Crystals that contain magnesium screened for a target formation energy

A crystal with a formation energy of -0.8390 eV/atom (tolerance 0.0700 eV/atom) is sought among 10 crystals that contain magnesium. Each candidate is calculated in turn, using PBE in Quantum ESPRESSO.

For reference, the volume per atom of each candidate, known from previous calculations, is tabulated here.

<table>
<tr><th>candidate</th><th>volume per atom (Å³)</th></tr>
<tr><td>La4MgHgSe8 (I-4)</td><td>26.683</td></tr>
<tr><td>MgZn3CdTe5 (R3m)</td><td>31.794</td></tr>
<tr><td>Mg2As2O7 (C2/m)</td><td>12.435</td></tr>
<tr><td>Mg2SiGeO6 (R3)</td><td>9.570</td></tr>
<tr><td>Mg4CdTe5 (R3m)</td><td>34.837</td></tr>
<tr><td>MgTe (wurtzite)</td><td>34.481</td></tr>
<tr><td>MgZnCd2O4 (P3m1)</td><td>14.552</td></tr>
<tr><td>Ba2MgF6 (P-3m1)</td><td>17.267</td></tr>
<tr><td>Mg2Cd2AgAu (P-6m2)</td><td>19.996</td></tr>
<tr><td>Mg3Zn2CdS6 (P3m1)</td><td>22.549</td></tr>
</table>

Among crystals that contain magnesium, earlier results indicate that a larger volume per atom mostly goes with a higher formation energy. The choice of candidates was guided by this.

1. The search begins with Mg2SiGeO6, which gives -2.3942 eV/atom.
2. Too low. Next is Mg3Zn2CdS6, whose volume per atom is larger (22.549 Å³). Result: -1.0759 eV/atom.
3. Linear estimate: volume per atom about 24.881 Å³. The closest remaining candidate is La4MgHgSe8, at 26.683 Å³. Result: -1.5659 eV/atom.
4. The result for La4MgHgSe8 moved away from the target, against the rule of thumb. The volume per atom is therefore not all that counts. The search is continued. To raise the value, MgTe is calculated (volume per atom 34.481 Å³, larger): -0.8796 eV/atom.

This crystal is the one sought, and the search ends here.